The maximum zone-centre phonon frequency without LO shift is to be 260.53 cm⁻¹, within 20.00 cm⁻¹, for one of 9 crystals that contain yttrium. Candidates are calculated singly with PET-OMat-S, using UPET 0.3.1.

The candidates and their bulk moduli, as found in earlier calculations, are given in the table.

| candidate | structure | bulk modulus (GPa) |
|---|---|---|
| YMgCdAu | F-43m | 67.12 |
| Y3Sc2InN6 | P3m1 | 164.44 |
| Y3HfN4 | Cmmm | 180.29 |
| YMgInAu | F-43m | 65.52 |
| YTaBe2Si2 | P-3m1 | 132.91 |
| Y2Ni2Ge | Immm | 92.92 |
| YSc4InN6 | P4mm | 170.87 |
| YPt4B | P6/mmm | 181.82 |
| YGa2Pt2 | I4/mmm | 115.90 |

For crystals that contain yttrium, earlier results show the maximum zone-centre phonon frequency without LO shift is mostly higher where the bulk modulus is higher. That points the way. First, YMgCdAu: 191.11 cm⁻¹. Below target, so the next candidate has a higher bulk modulus. This is Y2Ni2Ge, at 92.92 GPa, giving 225.69 cm⁻¹. A linear estimate from the last two results gives a bulk modulus of roughly 118.91 GPa. The closest remaining candidate is YGa2Pt2, at 115.90 GPa, which gives 267.06 cm⁻¹. This crystal therefore meets the requirement, which ends the search.